We searched for the pressure that brings the lattice parameter a of Tl3SbCl6 (Fm-3m) to 10.622 Å within 0.040 Å, calculating each setting with PBE in CP2K. The available runs are restricted to 0, 1.5, 3 and 6 GPa, and intermediate settings were not computed.

The first run, at 3 GPa, gives 10.891 Å. Given that pressure usually shortens the lattice parameters, a value that is too high points toward 6 GPa, and the run there gave 10.608 Å. This is within the tolerance, which ends the search after two runs. An interpolation between the runs puts the point of exactly 10.622 Å near 5.85 GPa.